This entry seeks the pressure at which ZrAl4C4 (P-3m1) has a mean nearest-neighbour distance of 2.000 Å. A deviation of 0.002 Å is accepted. The runs use MACE-MPA-0 in MACE 0.3.16. Each run must use one of the settings 0, 4, 8, 12 and 16 GPa.

The first run, at 8 GPa, gives 2.023 Å. The value so far is too high. It is known that pressure usually brings the atoms closer together. The next setting is chosen on the side this points to. That setting is 12 GPa. It gives 2.012 Å. The last two runs define a straight line. It meets the target at about 16.4 GPa. At 16 GPa, the nearest setting, the value is 2.001 Å. The result matches the target of 2.000 Å within the tolerance. The search stops after three runs.

All runs described above appear in the following table. They are given in the order of execution.

| pressure (GPa) | mean nearest-neighbour distance (Å) |
|---|---|
| 8 | 2.023 |
| 12 | 2.012 |
| 16 | 2.001 |